The question was which of 12 crystals that contain oxygen has a density of 5.914 g/cm³, within 0.200 g/cm³. The density had to be calculated with r2SCAN in VASP for one candidate at a time.

The table below lists the mean atomic mass of each candidate, which was known beforehand:

| candidate | structure | mean atomic mass (u) |
|---|---|---|
| ZnO | rock salt | 40.7 |
| KTi2BiO6 | Fm-3m | 44.0 |
| LaOF | P4/nmm | 58.0 |
| Zr3O | P6_322 | 72.4 |
| Cd2O | P4_2/nmc | 80.3 |
| LiH3O2 | P6/mmm | 7.0 |
| CaO | CsCl type | 28.0 |
| Pb2O | Pn-3m | 143.5 |
| CsMgBiO3 | R3m | 69.0 |
| TiO3 | Cu3Au type | 24.0 |
| MgO2 | R-3m | 18.8 |
| Mg3SnO | Pm-3m | 41.5 |

The search was guided by a trend seen in earlier results for crystals that contain oxygen, namely that a higher mean atomic mass mostly comes with a higher density.

For Zr3O, the first candidate, the result was 6.688 g/cm³.

That is too high, so I took a crystal with a lower mean atomic mass next: LaOF, with a mean atomic mass of 58.0 u. It gave 5.997 g/cm³.

This is the crystal sought. The search took two runs in total.